The aim is to find the biaxial strain in the (001) plane at which RbNbO3 (Amm2) has a mean nearest-neighbour distance of 2.0614 Å (within 0.0020 Å), using PBEsol calculations carried out with VASP. Runs are restricted to -4.5, -3, -1.5 and 0 %.

Starting at 0 %, the calculation yields 2.0811 Å. Because stretching a crystal usually moves its atoms apart, a result that is too high points to -1.5 % as the next setting. That run gives 2.0755 Å. Next, -4.5 % is chosen as the available setting nearest to -5.3 %, where a straight line through the last two results meets the target. It gives 2.0487 Å. Joining the last two runs by a straight line gives an estimate of about -3.1 %, and the closest setting that can be used, -3 %, gives 2.0623 Å. This lies within the tolerance, so the search ends here.